Locating a crystal with a chosen band gap among crystals that contain silver

We searched 10 crystals that contain silver for a band gap of 1.14 eV (within 0.05 eV). The band gap of each candidate was computed in turn with rVV10 in Quantum ESPRESSO. The geometries used throughout were relaxed beforehand with r2SCAN, a different method from the one used for the properties. The mean atomic mass is already known for every candidate and is listed below.

| candidate | mean atomic mass (u) |
|---|---|
| CdAg2HgAs2S6 (P1) | 72.6 |
| In8AgAu (C222) | 122.3 |
| AgSbS2 (R3m) | 73.4 |
| AgGaS2 (I-42d) | 60.4 |
| Cu3Ag (Cu3Au type) | 74.6 |
| AgAuSn8 (C222) | 125.5 |
| ZnAg2HgAs2S6 (P1) | 68.7 |
| Ag2CO3 (P2_1/m) | 46.0 |
| Ga8AgAu (C222) | 86.3 |
| AgAuBi8 (C222) | 197.7 |

Earlier work on crystals that contain silver shows that their mean atomic mass and band gap mostly move in opposite directions: a higher mean atomic mass tends to mean a smaller band gap. This informs our choice.

1. We begin with ZnAg2HgAs2S6, whose band gap comes out at 1.43 eV.
2. To bring the result down, we pick a crystal with a higher mean atomic mass, namely Ga8AgAu (86.3 u), and obtain 0.00 eV.
3. A linear estimate from the two latest results points to a mean atomic mass around 72.3 u, and CdAg2HgAs2S6 (72.6 u) is the nearest candidate still left. It gives 1.32 eV.
4. A straight line through the last two results puts the target at a mean atomic mass of about 74.5 u. Of the candidates left, Cu3Ag comes nearest, with 74.6 u, and it gives 0.00 eV.
5. The value lies below the target, so we move to AgSbS2, whose lower mean atomic mass of 73.4 u should help. It gives 1.15 eV.

That result lies within the tolerance, which makes this crystal the one sought. The search took five runs in total.